Finding the thickness of a film with (10-10) faces that gives ZnAl2 (CdI2 type) the wanted density of states near the Fermi level

At which thickness of a film with (10-10) faces does the density of states near the Fermi level of ZnAl2 (CdI2 type) reach 0.304 states/eV per atom, within 0.004 states/eV per atom? I ran r2SCAN+D4 calculations in VASP to find out. The geometries used here were relaxed with PBEsol first. Calculations were possible at 7.3, 9.7, 12.1 and 14.5 Å, and at no other settings.

Starting at 9.7 Å gives 0.336 states/eV per atom.

The value is above the target, but one run says nothing about the slope. A second run at 12.1 Å gives 0.325 states/eV per atom.

That moved toward the target but fell short. The next run, at 14.5 Å, gives 0.305 states/eV per atom.

Good enough. The search ends here, after three runs in total.